The strain along [001] under uniaxial stress giving a volume per atom of 12.777 Å³ ± 0.007 Å³ for BaTiO3 (P4mm) is sought. Runs are made with PBEsol in VASP. Only the settings -1, -0.5, 0, +0.5 and +1 % are available for calculation.

Starting at 0 %, a value of 12.813 Å³ is found. The value so far is too high. Since stretching a crystal usually gives it more volume, the next setting was taken on the side this indicates: -0.5 %, which gave 12.777 Å³. The value is within the tolerance, and the search was stopped here, after two runs.